## InAs (zinc blende): lattice parameter a controlled by share of In replaced by Al

A series of PBEsol calculations with Quantum ESPRESSO was used to identify the share of In replaced by Al at which the lattice parameter a of InAs (zinc blende) comes to 5.84 Å, within 0.02 Å. Calculations are available only at the following settings: 0, 25, 50, 75 and 100 %.

The search started at 100 % with a result of 5.68 Å. The first run used the extreme setting and returned a value that was too low. This left settings on a single side of it, of which 75 % was tried next. The result was 5.78 Å. Drawing a straight line through the two most recent runs gives an estimate of about 60 %. The nearest setting available is 50 %, which yields 5.88 Å. Although the target of 5.84 Å is bracketed by the results at the adjacent settings 50 % and 75 %, neither result lies within the tolerance. Of the two, 50 % comes closest, giving 5.88 Å. Interpolating linearly between them places the target near 60 %.

The complete set of runs is given in the following table, ordered as they were performed.

| share replaced (%) | a (Å) |
|---|---|
| 100 | 5.68 |
| 75 | 5.78 |
| 50 | 5.88 |